### Finding a crystal with a given band gap among crystals that contain nitrogen

The task: find one of 13 crystals that contain nitrogen whose band gap is 4.08 eV, within 0.20 eV. We calculate candidates one by one with r2SCAN in the unnamed plane-wave code. The mean atomic mass needs no new calculation. The table shows it for each candidate.

| candidate | structure | mean atomic mass (u) |
|---|---|---|
| Ga3AlN4 | Cmc2_1 | 37 |
| BN | R3m | 12 |
| TaN | P6/mmm | 97 |
| HfN | NiAs type | 96 |
| CsVN2 | Fd-3m | 53 |
| CaZrN2 | R-3m | 40 |
| Ge5CN8 | Pm | 35 |
| GaAl3N4 | Pm | 26 |
| P3N5 | C2/c | 20 |
| YGa3N4 | P3m1 | 44 |
| B2AsN | I-42d | 28 |
| HgC2S2N2 | C2/m | 45 |
| BN | Cmm2 | 12 |

We draw on earlier results for crystals that contain nitrogen. In these, a higher mean atomic mass mostly means a smaller band gap. That steers the choice. We start with Ga3AlN4. The result is 2.92 eV. Too low. P3N5 has a lower mean atomic mass, 20 u. Its result is 4.15 eV. This is the crystal we are looking for, so the search ends.